Here we search 11 crystals that contain oxygen for a band gap of 3.968 eV within 0.100 eV. We run PBEsol+D3 calculations in SIESTA 5.4.2, one candidate after the other. The crystal structures were relaxed beforehand with a different method, PBE.

For every candidate we already know the mean atomic mass, as the following table shows.

<table>
<tr><th>candidate</th><th>structure</th><th>mean atomic mass (u)</th></tr>
<tr><td>AlGaO3</td><td>R3c</td><td>29</td></tr>
<tr><td>MgGa2O4</td><td>Imma</td><td>33</td></tr>
<tr><td>SiO2</td><td>P3_121</td><td>20</td></tr>
<tr><td>MgIn4CdO8</td><td>F-43m</td><td>52</td></tr>
<tr><td>LaAlO3</td><td>cubic perovskite</td><td>43</td></tr>
<tr><td>Mg2ZnCdO4</td><td>P3m1</td><td>36</td></tr>
<tr><td>SiGeO4</td><td>Cc</td><td>27</td></tr>
<tr><td>Si2Ge2SN4O</td><td>Cm</td><td>31</td></tr>
<tr><td>Si3Ge2O10</td><td>C2</td><td>26</td></tr>
<tr><td>Mg3CdO4</td><td>P3m1</td><td>31</td></tr>
<tr><td>Mg2SnO4</td><td>Pbam</td><td>33</td></tr>
</table>

The search is guided by a trend seen in earlier results for crystals that contain oxygen, where a higher mean atomic mass mostly goes with a smaller band gap.

For Mg3CdO4, our first candidate, the calculation gives 1.095 eV. Since we are below the target, we move to a lower mean atomic mass. The candidate is SiO2 (20 u), and it gives 5.771 eV. From the last two results, a straight line suggests a mean atomic mass of roughly 24 u. Among the candidates still open, Si3Ge2O10 is closest with 26 u. It gives 4.567 eV. A linear estimate from the last two results points to a mean atomic mass near 29 u. The closest remaining candidate is AlGaO3 (29 u), which gives 3.505 eV. The linear estimate gives a mean atomic mass of about 28 u. The nearest candidate left is SiGeO4, whose mean atomic mass is 27 u, and its result is 4.018 eV. That is within the tolerance, so this crystal is the one we wanted.